Task: find the strain along [11-20] under uniaxial stress that gives BN (wurtzite) a density of 3.478 g/cm³, within 0.004 g/cm³. The answer comes from PET-OMAD-S calculations done in UPET 0.3.1. Only 0, +1, +2 and +3 % are possible as settings for the runs.

The first run, at 0 %, gives 3.507 g/cm³.

So far the result is too high. It is known that stretching a crystal usually lowers its density. This points to +2 % as the next setting, which gives 3.453 g/cm³.

A straight line through the last two points crosses the target at about +1.1 %. Of the available settings, +1 % is nearest. It gives 3.480 g/cm³.

This result is close enough to the target, so no further run is needed.